## Searching crystals that contain magnesium for a crystal with a wanted bulk modulus

Among 14 crystals that contain magnesium, we look for a bulk modulus of 110.9 GPa, allowing 3.0 GPa. Candidates are calculated one after another with PET-OMAD-S in UPET. For each candidate, the mean nearest-neighbour distance is already known from earlier calculations:

| candidate | structure | mean nearest-neighbour distance (Å) |
|---|---|---|
| BaMg2P2 | P-3m1 | 2.749 |
| MgSnPb4Se4S2 | P2/m | 2.884 |
| Mg2SnS3 | P-3m1 | 2.656 |
| Mg2Zn3TeS4 | R3m | 2.385 |
| MgSb2O6 | C2/m | 1.948 |
| Li2Mg3As2Se | P4/mmm | 2.664 |
| CaMgGe2O6 | R-3 | 1.940 |
| Mg3Cd4Se5S2 | R3m | 2.552 |
| Mg5Se2S3 | I-4m2 | 2.486 |
| Mg2AlAgSe4 | I-42m | 2.469 |
| Mg3Pt2 | P6_3/mmc | 2.649 |
| Mg2CdBiCl3 | P4/mmm | 2.765 |
| SrMg2Sb2 | P-3m1 | 2.956 |
| MgScB4 | Pmmm | 2.015 |

For crystals that contain magnesium, earlier results suggest that the bulk modulus is mostly lower where the mean nearest-neighbour distance is larger, and the search follows this trend.

1. Starting with MgSnPb4Se4S2, we obtain a bulk modulus of 52.5 GPa.
2. Since the value falls short, we try Mg2Zn3TeS4, whose mean nearest-neighbour distance is smaller at 2.385 Å. It gives 58.9 GPa.
3. The result is below the target. Next is CaMgGe2O6, with a smaller mean nearest-neighbour distance of 1.940 Å, giving 111.6 GPa.

This crystal is the one we were looking for, and the search ends here after three runs.